**Finding the pressure that gives CdSnO2 (P4/nmm) a target density**

We look for the pressure at which CdSnO2 (P4/nmm) has a density of 7.41 g/cm³, within 0.01 g/cm³, using LDA calculations in SIESTA 5.4.2. Calculations are available only at the following settings: 0, 0.5, 1 and 1.5 GPa.

The search begins at 0 GPa, with a result of 7.19 g/cm³.

The value so far is too low. Since pressure raises the density, the next run moves to 1 GPa, which gives 7.34 g/cm³.

A straight line through the last two runs reaches the target at about 1.47 GPa. The nearest available setting is 1.5 GPa, which gives 7.40 g/cm³.

With this value inside the tolerance, no further runs are needed.